**Finding the pressure that gives Ni3Pd3Si2Ge (P-6) the wanted lattice parameter c**

Here's the question: at which pressure does the lattice parameter c of Ni3Pd3Si2Ge (P-6) reach 3.388 Å, to within 0.004 Å? We answer it with PBEsol calculations in VASP. Our options for the calculation are 0, 4, 8, 12 and 16 GPa. Any answer has to be one of these.

We start at 0 GPa and get 3.462 Å. So far the result is too high. We know that pressure usually shortens the lattice parameters. That points us to 8 GPa, which comes out at 3.416 Å. If the change were linear, the target would be at about 12.9 GPa. Nearest to that is 12 GPa, and the run there gives 3.395 Å. Still short of the target after that step, so the next run goes further, to 16 GPa. It gives 3.377 Å. No available setting works. The target of 3.388 Å lies between the results for 12 GPa and 16 GPa, two neighbouring settings, yet both miss the tolerance. Of the two, 12 GPa is closest with 3.395 Å. Drawing a line between them, we would hit the target near 13.6 GPa.

Here are all the runs from above, listed in the order they were done.

| pressure (GPa) | c (Å) |
|---|---|
| 0 | 3.462 |
| 8 | 3.416 |
| 12 | 3.395 |
| 16 | 3.377 |